Matching a target density in Si3Ge4Sn3 (Cm) by varying the biaxial strain in the (001) plane

The density of Si3Ge4Sn3 (Cm) is to be brought to 4.991 g/cm³, within 0.009 g/cm³. The required biaxial strain in the (001) plane is found by runs with PBEsol, done in GPAW. No settings other than -3, -2, -1 and 0 % can be used for the runs.

The search is started at 0 %. The result is 4.867 g/cm³.

The present value is too low. The side to search is set by a known relation: stretching a crystal usually lowers its density. Accordingly −2 % is used. It yields 4.987 g/cm³. This lies within the tolerance of the target. The search is finished after two runs.